**A search over the biaxial strain in the (100) plane for a target effective electron mass of Ba2HfTiO6 (Amm2)**

Calculations with GLLB-SC in GPAW are used to find a biaxial strain in the (100) plane for Ba2HfTiO6 (Amm2). At that setting, the effective electron mass should equal 2.358 mₑ within 0.040 mₑ. Each structure had first been relaxed with a different method, PBEsol. Runs are possible at -1.5, -1, -0.5 and 0 %, and at no other setting.

At 0 %, the starting point, the value is 2.656 mₑ.

The value from the first run is too high. That run used the outermost setting, so nothing lies further in that direction. We therefore turn to -0.5 %, and obtain 2.358 mₑ. That value falls within the tolerance, and the search stops here.